# Solving for biaxial strain in the (0001) plane at a prescribed minimum direct gap of Li2TaNbO6 (R-3)

Task: find the biaxial strain in the (0001) plane at which Li2TaNbO6 (R-3) has a minimum direct gap of 4.73 eV (tolerance 0.01 eV). Method: HSE06@PBE, in GPAW 26.7.0. Structures: relaxed with PBE before these calculations. Given: calculations can be carried out at -1, 0, +1 and +2 % and at no intermediate or further setting.

Run 1 (−1 %): 4.89 eV. Since the first run already sat at an end of the range and came out too high, every remaining candidate lies on one side of it. Next: +1 %. Result: 4.79 eV.

A straight line through the last two runs reaches the target at about +2.2 %. The nearest available setting is +2 %, which gives 4.74 eV. That meets the target of 4.73 eV within the tolerance, so no further run is needed.

The runs, in order of execution:

```
strain (%)  minimum direct gap (eV)
−1                             4.89
1                              4.79
2                              4.74
```